## Matching a wanted Young's modulus within crystals that contain magnesium

The task is to find, among 16 crystals that contain magnesium, a crystal whose Young's modulus is 92.28 GPa within 5.00 GPa. Calculations with SevenNet-l3i5 in SevenNet treat one candidate after another.

The table lists the formation energy of every candidate, taken from earlier calculations.

| candidate | structure | formation energy (eV/atom) |
|---|---|---|
| MgAlSi | P4/nmm | -0.011 |
| Mg4Hg2TeSe5 | P3m1 | -0.845 |
| Mg2Sc3AlO8 | R-3m | -3.166 |
| Mg3Si2GeP6 | C2 | -0.343 |
| Mg2Pt3O8 | R-3m | -1.162 |
| Mg2Hg3Se5 | Imm2 | -0.598 |
| Mg3Al2O6 | R3m | -2.742 |
| MgZnGe2O6 | C2/c | -1.849 |
| Mg4SiSnO8 | P3m1 | -2.404 |
| MgHgS2 | P-4m2 | -0.756 |
| MgZn3F8 | Immm | -2.658 |
| Mg2Zn3TeSe4 | R3m | -0.823 |
| MgZnO2 | P3m1 | -2.037 |
| Mg3BN3 | P4/mmm | -0.874 |
| Mg2Al5 | I4/mmm | 0.007 |
| Mg2SnPCl3 | P4/mmm | -1.111 |

Previous work on crystals that contain magnesium shows that their formation energies and Young's moduli mostly move in opposite directions, which guides the selection.

First comes Mg3Al2O6, whose Young's modulus is 144.19 GPa. To lower the result, we choose MgZnGe2O6, whose formation energy of -1.849 eV/atom is higher. The calculation gives 93.86 GPa. With a value this close to the target of 92.28 GPa, this crystal is the answer, found after two runs.